Pressure and the volume per atom of Al4CuRh (P4/mmm): locating a target value

Find the pressure for which the volume per atom of Al4CuRh (P4/mmm) equals 15.23 Å³, within 0.07 Å³. The calculations use PBEsol and run in Quantum ESPRESSO. A calculation is possible at 0, 3, 6, 9 and 12 GPa, but at no other setting.

The first run is at 0 GPa. It gives 16.29 Å³. We have a value that is too high. It is known that pressure lowers the volume per atom. This points to 3 GPa as the next setting. That run gives 15.88 Å³.

Fit a straight line to the last two points. The target falls at about 7.8 GPa. So the next run is at 9 GPa. It gives 15.20 Å³. This meets the target of 15.23 Å³ within the tolerance. The search took three runs.

We now collect the runs in one table. They appear in the order in which they were made.

| pressure (GPa) | volume per atom (Å³) |
|---|---|
| 0 | 16.29 |
| 3 | 15.88 |
| 9 | 15.20 |